### Looking for the biaxial strain in the (11-20) plane that gives NiPdSi (P-62m) the wanted volume per atom

We want the volume per atom of NiPdSi (P-62m) at 12.88 Å³, within 0.02 Å³, and need the biaxial strain in the (11-20) plane that gets us there. Method: PBE, program: VASP. The available settings are limited to -1, 0, +1 and +2 %, and the answer must be sought among these.

At +2 % the first run comes out at 12.98 Å³.

With the value too high and knowing that stretching a crystal usually gives it more volume, we step over to +1 %. That run gives 12.88 Å³. That matches 12.88 Å³ within the tolerance. Search finished.